**The biaxial strain in its plane required for a set ionisation energy in MgSnP2S6 (single layer)**

We seek the biaxial strain in its plane at which MgSnP2S6 (single layer) has an ionisation energy of 5.95 eV, to within 0.01 eV. The ionisation energy is calculated with r2SCAN using VASP 6.6.1. Consider only -1.6, -0.8, 0, +0.8 and +1.6 %, since runs at any other setting are not possible here.

A first calculation at -0.8 % gives 5.81 eV. Since the value is too low and one run does not fix the direction, a second point is taken at 0 %. It gives 5.88 eV. From the last two runs, a linear estimate gives +0.80 %. The run at the nearest setting, +0.8 %, yields 5.95 eV. The tolerance is satisfied, and the search is complete.